At which biaxial strain in the (001) plane does the isotopically pure lattice thermal conductivity at 300 K of BaS (rock salt) come to 4.75 W/(m K), within 0.20 W/(m K)? We answer this with PBEsol calculations in GPAW 26.7.0. The search is limited to the settings 0, +0.8, +1.6 and +2.4 %.

At 0 %, the first run yields 7.44 W/(m K).

An extreme setting was tried first. The value there is too high. Only one direction is left open. Setting +0.8 % is run next. It yields 6.32 W/(m K).

A straight line through the last two runs reaches the target at about +1.92 %. The nearest available setting is +1.6 %. It gives 5.23 W/(m K).

The direction was right, the step too short. We go on to +2.4 %. The value is 4.45 W/(m K).

The settings +1.6 % and +2.4 % are neighbours. The target 4.75 W/(m K) lies between their results. Neither result is within the tolerance. The closest is +2.4 %, with 4.45 W/(m K). A straight line between the two results reaches the target at about +2.09 %.